The question is which of 9 crystals of space group P6/mmm that contain germanium has a Debye temperature of 330.62 K, within 5.00 K. We calculate the Debye temperature with PBEsol in the unnamed code, one candidate at a time. The table below lists the mean nearest-neighbour distance of each candidate, taken from earlier calculations.

| candidate | mean nearest-neighbour distance (Å) |
|---|---|
| Mn3ZnGe2 | 2.46 |
| GaCo3Ge2 | 2.39 |
| Mn3Ge2Pb | 2.50 |
| CdRe3Ge2 | 2.62 |
| GaRu3Ge2 | 2.54 |
| Mn3CdGe2 | 2.49 |
| Mn3Ge2Sn | 2.49 |
| GaIr3Ge2 | 2.55 |
| GaRh3Ge2 | 2.52 |

We let earlier results guide the search. For crystals of space group P6/mmm that contain germanium, those with a larger mean nearest-neighbour distance have mostly shown a lower Debye temperature.

For the first candidate, Mn3Ge2Sn, the result is 449.94 K. That is too high, so the next candidate should have a larger mean nearest-neighbour distance. We chose CdRe3Ge2, whose mean nearest-neighbour distance is 2.62 Å, and it gives 332.09 K. This crystal is the one we were looking for, so the search stops here.